Which of 12 crystals that contain hydrogen has a Debye temperature of 480 K, within 7 K? To answer this, we run PBEsol calculations in VASP, one candidate at a time. Earlier calculations give the volume per atom of each candidate, as listed below.

| candidate | volume per atom (Å³) |
|---|---|
| RbHSO4 (P2_1/c) | 14.64 |
| RbH (rock salt) | 26.03 |
| SrHBr (P4/nmm) | 20.88 |
| BaGaSiH (P3m1) | 19.89 |
| K2ZnH4 (I4/mmm) | 13.99 |
| NaPTeH2O3 (Cm) | 15.03 |
| K2CdH4 (I4/mmm) | 15.97 |
| BaAsH (R3m) | 24.98 |
| Ag2H (CdI2 type) | 12.03 |
| Li4H8Br3ClO4 (Pm) | 11.86 |
| KHBr2 (I4/mcm) | 27.14 |
| MgZnHF3 (Cmcm) | 10.76 |

Earlier results for crystals that contain hydrogen show that those with a larger volume per atom mostly have a lower Debye temperature. I use this to guide the choice.

We start with BaAsH, whose Debye temperature comes out at 220 K. Because the result is too low, we move to a smaller volume per atom and choose MgZnHF3 (10.76 Å³). Its result is 481 K. That is close enough to 480 K, and the search ends with this crystal.